Task: among 14 crystals of space group R-3m, find one with a maximum zone-centre phonon frequency without LO shift of 561.7 cm⁻¹ to within 20.0 cm⁻¹. Candidates are calculated one after another with PBE in CP2K 2026.2. From earlier calculations we already know the bulk modulus for every candidate. Here they are:

```
candidate  bulk modulus (GPa)
As                      38.30
Ni3SnPbS2               60.88
LiScS2                  55.23
Sb                      33.07
Sn3PbS4                 53.41
ZrTaGe2                129.61
Li6BiSb                 30.42
NiPdSi4                132.86
Ta2CS                  205.58
Pb2SeS                  49.76
Pb2TeSe                 42.52
LiGaS2                  56.92
Al4Cd                   63.53
HgPbTe2                 40.37
```

Earlier work on crystals of space group R-3m suggests a rule of thumb: where the bulk modulus is higher, the maximum zone-centre phonon frequency without LO shift is mostly higher too. We follow it here.

We started with As. Its maximum zone-centre phonon frequency without LO shift comes out at 243.6 cm⁻¹. Too low, so we chose NiPdSi4, with a higher bulk modulus of 132.86 GPa. It gives 334.7 cm⁻¹. That falls short. Trying a higher bulk modulus with Ta2CS (205.58 GPa) gives 688.0 cm⁻¹. After three runs, the search ends without a suitable crystal. By the guiding rule and what we've computed, its bulk modulus should lie between 132.86 GPa and 205.58 GPa. No untried candidate does. The best we got was 688.0 cm⁻¹, for Ta2CS.